# The maximum zone-centre phonon frequency without LO shift of TaNbIn2O8 (P2) and the biaxial strain in the (010) plane needed to hit the target

The question was what biaxial strain in the (010) plane brings the maximum zone-centre phonon frequency without LO shift of TaNbIn2O8 (P2) to 820.9 cm⁻¹, give or take 1.0 cm⁻¹. I searched for the answer with r2SCAN in the unnamed plane-wave code. The settings available to me are -1.5, -0.75, 0, +0.75 and +1.5 %, and nothing in between.

My first run, at 0 %, gave 814.8 cm⁻¹.

The result fell short of the target. I needed a second point to find the direction, so I tried +1.5 %. That gave 800.9 cm⁻¹.

The last two runs, joined by a straight line, point to about -0.66 %. I went with -0.75 %, the closest I could do, which gave 821.4 cm⁻¹.

This meets the target of 820.9 cm⁻¹ within the tolerance, and I ended the search after three runs.